# Biaxial strain in the (010) plane as a means of setting the mean nearest-neighbour distance of Cd2Ag3BiO6 (C2/m)

This page records a search for the biaxial strain in the (010) plane that brings the mean nearest-neighbour distance of Cd2Ag3BiO6 (C2/m) to 2.120 Å (tolerance 0.002 Å), using MACE-MPA-0 as implemented in MACE 0.3.16. Only the following settings can be computed: -3, -2, -1 and 0 %.

The first run, at 0 %, gives 2.153 Å. The result up to this point is too high. Given that stretching a crystal usually moves its atoms apart, the setting -1 % is taken next, and it gives 2.137 Å. The last two runs, joined by a straight line, point to approximately -2.1 %. At -2 %, the closest available setting, the value is 2.121 Å. The tolerance is satisfied with this run, which concludes the search after three runs.